Searching films with (010) faces for a target minimum direct gap

Search over 15 films with (010) faces for a minimum direct gap of 0.545 eV, within 0.100 eV. One r2SCAN calculation per candidate, run in the unnamed plane-wave code.

The table lists the mean nearest-neighbour distance of each candidate, taken from earlier calculations.

\begin{tabular}{lrrr}
\hline
candidate & crystal structure & film & mean nearest-neighbour distance (Å) \\
\hline
LaInCu2O4(010) & C2/m & 5.5 Å & 1.901 \\
AlGaIn2P4(010) & Cm & 4.0 Å & 2.344 \\
Al2Ga2AsP3(010) & Cm & 3.9 Å & 2.298 \\
BaSrZn2S2O2(010) & Amm2 & 3.9 Å & 2.126 \\
HfO2(010) & Pnma & 6.6 Å & 2.088 \\
LaSi(010) & Pnma & 4.0 Å & 2.686 \\
Li3Al2GaO6(010) & C2/m & 4.3 Å & 1.855 \\
In5Sb2AsP2(010) & Cm & 6.5 Å & 2.617 \\
Mg2TaN3(010) & C2/m & 13.9 Å & 2.073 \\
SrCa4O5(010) & C2/m & 5.1 Å & 2.305 \\
Ag2GeTeS2(010) & Imm2 & 5.9 Å & 2.354 \\
In3BiS6(010) & P2\_1/m & 5.8 Å & 2.448 \\
In5AsP3N(010) & Imm2 & 4.1 Å & 2.383 \\
Na5LiC6(010) & Imm2 & 18.2 Å & 1.882 \\
Mg2SnS3(010) & Immm & 8.2 Å & 2.623 \\
\hline
\end{tabular}

The choice of candidates follows a trend seen earlier for films with (010) faces. Those with a larger mean nearest-neighbour distance mostly have a smaller minimum direct gap. Starting with In3BiS6(010): 0.963 eV. The result is too high. Moving to a larger mean nearest-neighbour distance, In5Sb2AsP2(010) at 2.617 Å gives 0.840 eV. Above target. Next is LaSi(010), with a larger mean nearest-neighbour distance of 2.686 Å: 0.569 eV. This crystal is the one that was looked for, and the search ends.